For MoP (WC type), which strain along [1-100] under uniaxial stress gives a density of 7.49 g/cm³ within 0.01 g/cm³? Calculations with PBEsol in the unnamed code answer this. We can run at -1.5, -0.75, 0, +0.75 and +1.5 % and at no other setting.

At 0 %, the first calculation gives 7.46 g/cm³. It is known that stretching a crystal usually lowers its density. The value is too low, so -1.5 % is the next setting. It gives 7.52 g/cm³. A straight line through the last two runs reaches the target at about -0.75 %. The nearest available setting is -0.75 %. It gives 7.49 g/cm³. This is within the tolerance. The search ends after three runs.